Which share of W replaced by Ta gives HfW3O8 (C2/m) a mean nearest-neighbour distance of 2.034 Å, within 0.002 Å? Runs with optB88-vdW in SIESTA 5.4.2 are used to find it. Runs are available only at 0, 33.3, 66.7 and 100 %.

At 100 %, the first run gives 2.040 Å.

The starting setting was the most extreme one available. Its value exceeded the target. Settings on the far side do not exist, so the search moved the other way. With 33.3 %, the value is 2.011 Å.

The target lies between the results at 33.3 % and 100 %. The next run is at 66.7 %, between them. It gives 2.033 Å.

The search finished after three runs. The last result is within the tolerance.